The question was at which biaxial strain in the (001) plane the minimum direct gap of WO3 (P-42_1m) would reach 1.20 eV, within 0.04 eV. Calculations with PBE in Quantum ESPRESSO 7.5 were used to answer it. No settings other than -1.5, -0.75, 0, +0.75 and +1.5 % could be used for the runs.

The first run, at 0 %, gave 1.36 eV.
The value was too high. Since one run alone did not indicate the direction, a second one followed at −0.75 %, giving 1.19 eV.
The result was therefore close enough to the target of 1.20 eV, and no further runs were made.
Interpolating between the runs, exactly 1.20 eV would have been reached at about −0.706 %.